At which strain along [100] under uniaxial stress does the effective electron mass of W4Te7Se (Pm) reach 0.576 mₑ, within 0.007 mₑ? We answer this with r2SCAN+rVV10 calculations in VASP. Calculations can be done at 0, +0.8, +1.6 and +2.4 % only, which sets the resolution of the answer.

At 0 %, the first result is 0.619 mₑ. Run one was made at the edge of the available settings. Its value was too high, which leaves settings on one side only. Setting +1.6 % comes next and gives 0.513 mₑ.

From the last two runs, a linear estimate gives +0.65 %. At +0.8 %, the closest available setting, the result is 0.577 mₑ. With this, the target is met and the search is complete.